This search looks for the strain along [110] under uniaxial stress at which the uniaxial stress of Ge3Sn (P-4m2) equals −0.77 GPa, with a tolerance of 0.20 GPa. The calculations are done with TPSS in VASP 6.6.1. Runs can be performed at -2.4, -1.2, +1.2 and +2.4 % and at no other settings.

At −2.4 %, the starting point, the result is −1.52 GPa.

The current result is too low, and more stretching needs more tensile stress. This points to −1.2 % as the next setting. The run there gives −0.78 GPa.

With the target at −0.77 GPa, the result falls within the tolerance. The search therefore stops.